Target: a formation energy of −2.088 eV/atom, within 0.040 eV/atom, among 11 crystals that contain molybdenum. Calculations are PBE in VASP 6.6.1, one candidate per run. Here is the mean nearest-neighbour distance of each candidate, as known from earlier work:

```
candidate            mean nearest-neighbour distance (Å)
TaMoN2 (R-3m)                                      2.185
Ta2NbMo2C5 (I4/mmm)                                2.204
NbNi6Mo (P2_1/m)                                   2.511
Zr2V2WMo (C2/m)                                    2.785
TiMo3 (Pm-3n)                                      2.596
TaMoN (P4/nmm)                                     2.194
NbW2Mo3 (Cmm2)                                     2.738
W3MoO12 (R-3)                                      1.913
NbMo3 (Cmmm)                                       2.729
WMo7N8 (P2/m)                                      2.174
TiTa2Nb2MoN6 (P-6)                                 2.073
```

Previous results for crystals that contain molybdenum link a larger mean nearest-neighbour distance with a higher formation energy in most cases, and I choose the next candidate with that in mind.

Candidate 1 is NbW2Mo3. Result: −0.036 eV/atom.

To bring the value down I chose W3MoO12, whose mean nearest-neighbour distance of 1.913 Å is smaller. Its result is −2.075 eV/atom.

Good enough: this crystal meets the target, and it took two runs.